**Which biaxial strain in the (110) plane yields the wanted volume per atom in Ti3Cu (Cu3Au type)**

At what biaxial strain in the (110) plane does the volume per atom of Ti3Cu (Cu3Au type) reach 14.599 Å³, within 0.006 Å³? Calculations with LDA in CP2K answer this. Runs are possible only at -1, -0.5, 0, +0.5 and +1 %.

A first calculation at -1 % gives 14.514 Å³. The result is too low, and stretching a crystal usually gives it more volume. So -0.5 % is the next setting. It yields 14.547 Å³. A straight line through the last two runs reaches the target near +0.29 %. The nearest available setting is +0.5 %, which gives 14.598 Å³. That is within the tolerance, so no further run is needed. Total: three runs.